Tuning the mean nearest-neighbour distance of Te8Se (C2) by thickness of a film with (100) faces

Te8Se (C2): vary thickness of a film with (100) faces until the mean nearest-neighbour distance is 2.7877 Å (tolerance 0.0030 Å). Calculated with PBEsol using VASP. Runs are available only at 3.7, 7.4, 11.1 and 14.8 Å.

Initial setting 11.1 Å, result 2.7783 Å. Below target, direction unknown from one point. Second run at 3.7 Å gives 2.7328 Å. The last step went the wrong way, so the next run is at 14.8 Å. It gives 2.7863 Å. The result is close enough to 2.7877 Å. Search ends.